We search 11 crystals of space group R3m that contain iodine for a bulk modulus of 29.2 GPa within 2.0 GPa, running PET-OMat-S in UPET on one candidate after another.

Earlier calculations supply the formation energy for every candidate. The table collects these values.

```
candidate  formation energy (eV/atom)
NaBiPI                          −0.52
CuAuI2                          −0.13
Li2IBr                          −1.50
Mg2AsI                          −0.65
LiAuI2                          −0.69
BaZrPI                          −1.08
NiAgPI                           0.08
AgAuI2                          −0.21
NiAgAsI                          0.02
Cu2IBr                          −0.29
CrCuAsI                          0.09
```

Earlier results for crystals of space group R3m that contain iodine show that a higher formation energy mostly goes with a higher bulk modulus. This guides the choice of the next candidate.

We start with LiAuI2, which gives 21.4 GPa. Below target. Next comes NaBiPI, with a higher formation energy (−0.52 eV/atom), and the result is 29.1 GPa. This crystal satisfies the target of 29.2 GPa within the tolerance, and the search closes after two runs.